Screening crystals that contain tantalum by longitudinal speed of sound

The question here is which of 12 crystals that contain tantalum has a longitudinal speed of sound of 4.209 km/s, within 0.100 km/s. We calculate the longitudinal speed of sound one candidate at a time, with MACE-MPA-0 in MACE 0.3.16.

Each candidate's volume per atom is known from previous calculations and is listed below.

| candidate | structure | volume per atom (Å³) |
|---|---|---|
| Zr2TaAlW4 | P4/mmm | 17.59 |
| Ti3Ta2WSi2 | Pm | 15.84 |
| Ta4Nb2C3 | Cm | 13.99 |
| TaNbB2 | R-3m | 12.20 |
| Y2TaSbO8 | Cm | 13.52 |
| Ta3W5 | Pmmm | 16.75 |
| TaPd3 | I4/mmm | 15.54 |
| Ta2Nb2VC5 | R3m | 10.90 |
| ScTaO4 | P2_1 | 11.20 |
| ScTaAlGa | Pmm2 | 17.28 |
| LaTaGe2O8 | I-4m2 | 12.99 |
| TaV2CN2 | P3m1 | 9.73 |

Previous results for crystals that contain tantalum show longitudinal speed of sound mostly decreasing as volume per atom increases, so the candidates are chosen with that in mind. For Ta2Nb2VC5, the first candidate, we get 7.675 km/s. That is too high, so we move to a crystal with a larger volume per atom: ScTaAlGa, at 17.28 Å³. It gives 5.151 km/s. The result is above the target. Next is Zr2TaAlW4, whose volume per atom is larger at 17.59 Å³, and it comes out at 4.253 km/s. That matches 4.209 km/s within the tolerance, so this crystal is the one, found after three runs.